Our task is to find, among 10 crystals of three elements, a crystal whose mean nearest-neighbour distance equals 1.80 Å within 0.03 Å. Calculations with PBEsol in VASP are carried out for one candidate at a time.

The mean atomic mass of each candidate is already known and is listed below.

```
candidate  structure  mean atomic mass (u)
CdPbAs2        I-42d                 117.4
TiWN2         P4/mmm                  64.9
Na2GeO2         C2/c                  30.1
Co3Ni3Ru2       P4mm                  69.4
SiGeO4      P2_12_12                  27.5
Zn3Pt3Sn2         Pm                 127.3
Ta2RuOs         Imm2                 163.3
MgGeH6           R-3                  12.9
Pb3AsN          Pnma                 142.1
TiMoS3        P2_1/m                  48.0
```

Earlier results for crystals of three elements show that those with a higher mean atomic mass mostly have a larger mean nearest-neighbour distance as well. This guides the choice of the next candidate. Starting with Pb3AsN, we obtain 2.60 Å. This is too high, so a crystal with a lower mean atomic mass is taken next: SiGeO4, with a mean atomic mass of 27.5 u. It gives 1.81 Å. This meets the requirement, and the search is complete after two runs.